### Matching a wanted transverse speed of sound within a set of crystals of space group Pm-3

This brief records a search among 9 crystals of space group Pm-3 for a transverse speed of sound of 2.908 km/s (tolerance 0.030 km/s). Each candidate is calculated in turn with Quantum ESPRESSO at the PBEsol level.

The table below lists the volume per atom of each candidate, taken from previous calculations.

\begin{tabular}{lr}
\hline
candidate & volume per atom (Å³) \\
\hline
PtRhMo6 & 15.1 \\
Nb6IrSn & 17.4 \\
Mo6SiGe & 14.5 \\
CuPtMo6 & 14.8 \\
TaW7 & 16.2 \\
AgPtMo6 & 15.3 \\
AlPtMo6 & 15.1 \\
PtIrMo6 & 15.1 \\
Nb6SnSb & 18.1 \\
\hline
\end{tabular}

In earlier results for crystals of space group Pm-3, the volume per atom and the transverse speed of sound mostly move in opposite directions, so that a larger volume per atom tends to accompany a lower transverse speed of sound. This informs the choice of candidate.

Calculation begins with CuPtMo6, which gives 3.104 km/s. The last value being too high, AgPtMo6 follows, with a larger volume per atom of 15.3 Å³. It returns 2.659 km/s. The value lies below the target. Moving to a smaller volume per atom, the next choice is PtRhMo6 (volume per atom: 15.1 Å³), with the result 2.901 km/s. This candidate satisfies the target within the tolerance, which completes the search after three runs.